Using PBEsol in VASP 6.6.1, I searched for the biaxial strain in the (001) plane at which Zr2HfTaMo2 (Imm2) has a volume per atom of 18.72 Å³, within 0.05 Å³. My runs can be set up at -3, -1.5, 0, +1.5 and +3 % and nowhere else.

I started at 0 %, which gives 18.99 Å³.

The current value is too high. From physics, stretching a crystal usually gives it more volume. The next setting is therefore -3 %, and there the value is 18.50 Å³.

A straight line through the last two runs reaches the target at about -1.7 %. The nearest setting available is -1.5 %, which gives 18.75 Å³.

The result meets the target of 18.72 Å³ within the tolerance, so the search ends after three runs.